### Finding the share of In replaced by Al that gives InP (zinc blende) a chosen transverse speed of sound

For InP (zinc blende), I searched for the share of In replaced by Al that gives a transverse speed of sound of 2.758 km/s within 0.060 km/s, using calculations with PBEsol in VASP 6.6.1. I could only run the calculations at 0, 25, 50, 75 and 100 %.

I began with a run at 50 %, which gave 3.204 km/s. Since the result was too high and a single run did not show the direction, I ran a second calculation at 0 %, which gave 2.588 km/s. A linear estimate from the last two runs put the target at about 14 %. I could not use that value exactly, so I ran 25 % instead and obtained 2.865 km/s. So the search ended here. The settings 0 % and 25 % are next to each other, and their results bracket 2.758 km/s without either being close enough. I report 25 % as the closest, with 2.865 km/s. Drawing a straight line between the two results, I estimate that the target would be reached at about 15 %.